## Screening crystals that contain caesium for a target band gap

Target: a band gap of 1.54 eV, within 0.20 eV, among 11 crystals that contain caesium. Each candidate is calculated separately with WC in Elk 10.4.9. These runs start from structures that PBE had already relaxed.

The mean atomic mass is already known for each candidate:

<table>
<tr><th>candidate</th><th>mean atomic mass (u)</th></tr>
<tr><td>CsSnI2Cl (Pmmm)</td><td>108</td></tr>
<tr><td>CsCaBrCl2 (P4/mmm)</td><td>65</td></tr>
<tr><td>Cs2SnI6 (Fm-3m)</td><td>127</td></tr>
<tr><td>CsCaBr3 (cubic perovskite)</td><td>83</td></tr>
<tr><td>CsPbBr3 (cubic perovskite)</td><td>116</td></tr>
<tr><td>Cs2BaZrS4 (P-3m1)</td><td>78</td></tr>
<tr><td>Cs2InAgCl6 (Fm-3m)</td><td>70</td></tr>
<tr><td>CsLiBrCl (R3m)</td><td>64</td></tr>
<tr><td>CsPbF3 (I4/mcm)</td><td>79</td></tr>
<tr><td>CsAu (CsCl type)</td><td>165</td></tr>
<tr><td>CsCaCl3 (cubic perovskite)</td><td>56</td></tr>
</table>

The choice leans on earlier results for crystals that contain caesium, where a higher mean atomic mass has mostly meant a smaller band gap. Candidate 1 is Cs2SnI6, with a band gap of 0.20 eV. The result is below the target, so the next candidate should have a lower mean atomic mass. CsSnI2Cl has 108 u and comes out at 1.64 eV. So this crystal is the one, and no further candidates need checking.